## Finding the shear strain between [0001] and [1-100] that gives SiC (wurtzite) its wanted band gap

For SiC (wurtzite), we search for the shear strain between [0001] and [1-100] that yields a band gap of 3.11 eV within 0.01 eV, running G0W0@PBE calculations in VASP 6.6.1. All calculations start from structures that PBEsol had already relaxed. Runs are available at 0, +1.12, +2.25 and +3.38 % and at no other settings.

We begin at 0 % and obtain 3.13 eV. With the first run at the edge of the range and its value too high, every remaining candidate lies on one side. The search turns to +2.25 % and obtains 3.08 eV. From the last two runs, a linear estimate gives about +0.9 %. The nearest setting we can use is +1.12 %, which yields 3.11 eV. The value now falls within the tolerance, which ends the search after three runs.